The question is at which biaxial strain in the (001) plane the basal-plane Drude plasma energy of W (bcc) reaches 8.1 eV, within 0.1 eV. It is answered by AM05 calculations in VASP 6.6.1. Only the settings -3, -1.5, +1.5 and +3 % can be used for the runs.

The search is started at +3 %, where 7.4 eV results. Too low a value was returned by the first run, made at an extreme setting. This left settings on a single side, of which +1.5 % was taken next. It gave 7.6 eV. The last step went the right way but not far enough, so -3 % is tried next. It gives 8.5 eV. A straight line through the last two runs reaches the target at about -1.0 %. The nearest available setting, -1.5 %, gives 8.2 eV. The target of 8.1 eV is reached within the tolerance. No further settings were tried.